# Strain along [100] under uniaxial stress needed for the target mean nearest-neighbour distance of Ba2SrTi3O9 (Cmmm)

At which strain along [100] under uniaxial stress does the mean nearest-neighbour distance of Ba2SrTi3O9 (Cmmm) come to 2.1349 Å, within 0.0005 Å? We answer this with r2SCAN calculations in VASP 6.6.1. At present, runs can be done only at -1.2, 0, +1.2 and +2.4 %.

Run 1 at 0 % gives 2.1422 Å.

So far the result is too high, and stretching a crystal usually moves its atoms apart. The search therefore moves to -1.2 %, giving 2.1347 Å.

That lies within tolerance of the target of 2.1349 Å. The search ends after two runs.